The task is to identify, from 15 crystals that contain germanium, a crystal whose band gap equals 7.18 eV within 0.30 eV. I proceed candidate by candidate, calculating the band gap with PBE0 in the unnamed plane-wave code. The atomic positions and cell shapes are those obtained by an earlier relaxation with PBEsol.

The table below gives the mean atomic mass of every candidate, which was known before the search began.

```
candidate,structure,mean atomic mass (u)
Si2GeO6,C222,25.0
TiGe2O6,C222,32.1
ZnGeN2,R3m,41.5
Ti2GeSnO8,Immm,34.6
W2MoGe6,C222,99.9
W2MoSiGe5,C2,95.0
Si5GeSn2,R3m,56.3
Ge2CO6,C222,28.1
SiGeSn2O8,P1,38.8
ZrGeO4,P-4m2,38.0
Si3Ge3N8,Pm,29.6
Si4GeSnO12,C222,27.5
SiGeO4,I4_1md,27.5
Mg2GeO4,P-3m1,26.5
Lu2Ge2O7,Fd-3m,55.2
```

For crystals that contain germanium, previous results indicate that the band gap is mostly smaller when the mean atomic mass is higher. This tells me which candidate to take next.

A first calculation, for W2MoGe6, gives 0.00 eV. Too low. The next choice is therefore TiGe2O6, with a lower mean atomic mass of 32.1 u. Its result is 6.67 eV. The straight line through the previous two points meets the target at a mean atomic mass near 26.9 u. I chose Mg2GeO4, at 26.5 u, as the nearest remaining candidate and found 6.06 eV. The result for Mg2GeO4 does not follow the rule of thumb and lies further from the target. The mean atomic mass is therefore not the only factor, and I continue. Since the value falls short of the target, the next candidate should have a lower mean atomic mass. I chose Si2GeO6 (25.0 u) and obtained 7.31 eV. This is the crystal I was looking for, so the search ends here, after four runs.